SIESTA 5.4.2 calculations with vdW-DF-cx guide the search. The target is a strain normal to the plane of -0.9 % for ZnCdSnO4 (Pmma), within 0.2 %. We vary the biaxial strain in the (001) plane. The runs exist for -1.6, -0.8, +0.8 and +1.6 %, and for no other settings.

Run one uses -1.6 % and yields 1.9 %.

Here a crystal that is stretched in a plane usually gets thinner across it. Our result is too high, so -0.8 % is the sensible next step. It yields 1.0 %.

A straight line through the last two runs reaches the target at about +0.89 %. The nearest available setting is +0.8 %. It gives -0.9 %.

The result is within the tolerance, so no further run is needed.